## A target minimum direct gap sought across crystals that contain gallium

Calculations with G0W0@HSE06 in VASP 6.6.1 are used to find, among 9 crystals that contain gallium, one whose minimum direct gap equals 0.6 eV within 0.1 eV. One candidate is calculated at a time. All calculations start from structures previously relaxed with HSE06.

The candidates and their known mean atomic mass are as follows.

| candidate | structure | mean atomic mass (u) |
|---|---|---|
| Ga2TeSe | Ima2 | 86.5 |
| Ga2Cu2Se3S | C2 | 66.9 |
| SrGaSiH | P3m1 | 46.6 |
| ScAlGa2O6 | C2/m | 30.7 |
| GaInAsP | Pmm2 | 72.6 |
| Sc2GaN3 | C2/c | 33.6 |
| AlGa2N3 | P3m1 | 34.7 |
| AlGaAsP | Pmm2 | 50.7 |
| Ga4InSb4P | I-4 | 91.2 |

The search draws on a tendency seen in earlier results for crystals that contain gallium, where those with a higher mean atomic mass mostly have a smaller minimum direct gap.

GaInAsP is taken first. Its minimum direct gap comes out as 1.3 eV.

To bring the result down, a crystal with a higher mean atomic mass is chosen, namely Ga2TeSe at 86.5 u, and it yields 0.7 eV.

This crystal is the one that was sought, and the search ends here.